# Screening crystals that contain cobalt for a target degree of spin polarisation near the Fermi level

We ask which of 9 crystals that contain cobalt has a degree of spin polarisation near the Fermi level of 18 %, within 2 %, and calculate the degree of spin polarisation near the Fermi level one candidate at a time with AM05 in Quantum ESPRESSO. The crystal structures stem from an earlier PBE relaxation.

The table lists the mean atomic mass of each candidate, which is already known.

| candidate | mean atomic mass (u) |
|---|---|
| Fe2CoPd (P4/mmm) | 69.26 |
| TaCoRe (P3m1) | 142.03 |
| Co6WMo (P-6m2) | 79.17 |
| TaCrCo (P3m1) | 97.29 |
| Fe3Co (Cu3Au type) | 56.62 |
| Co3Cu2 (P3m1) | 60.78 |
| Co3Rh (R-3m) | 69.93 |
| FeCo (CsCl type) | 57.39 |
| LaMnCo (Imma) | 84.26 |

The search draws on earlier results for crystals that contain cobalt, in which the degree of spin polarisation near the Fermi level is mostly lower where the mean atomic mass is higher.

Fe3Co comes first and gives 71 %. Since the value lies above the target, we choose a higher mean atomic mass and calculate TaCrCo (97.29 u), which gives 2 %. A linear estimate from the last two results suggests a mean atomic mass of about 87.86 u. Among those left, LaMnCo is closest with 84.26 u. Its result is 17 %. This crystal meets 18 %, and the search concludes.